The task is to find the biaxial strain in the (0001) plane at which GaBAsP (R3m) has a mean nearest-neighbour distance of 2.0951 Å, within 0.0020 Å, using PBEsol calculations in VASP 6.6.1. Here the choice is restricted: a run can be set up at -1.2, 0, +1.2 and +2.4 %, but nowhere else.

A first calculation is made at 0 %. It returns 2.0906 Å.

The result so far is too low, and physics points the way: stretching a crystal usually moves its atoms apart. Moving accordingly to +1.2 % gives 2.0999 Å. The two neighbouring settings 0 % and +1.2 % straddle the target of 2.0951 Å, but neither result is close enough to count. The smaller miss belongs to 0 %, with 2.0906 Å. Joining the two results with a straight line puts the target at about +0.6 %.